Biaxial strain in its plane and the band gap of BiSb3Te3Se3 (single layer)

The aim is to find the biaxial strain in its plane at which the band gap of BiSb3Te3Se3 (single layer) reaches 0.933 eV, within 0.010 eV. Calculations with HSE06@PBE in GPAW are used to answer this. The geometries come from an earlier relaxation with PBEsol. Because the runs were restricted to -1.2, 0, +1.2 and +2.4 %, intermediate settings are not considered here.

At 0 %, the initial calculation yields 1.005 eV.

A second run at +1.2 % serves to find the direction, as the first value is too high. This run yields 0.939 eV. The result is close enough to the target value of 0.933 eV, so the search ends after two runs.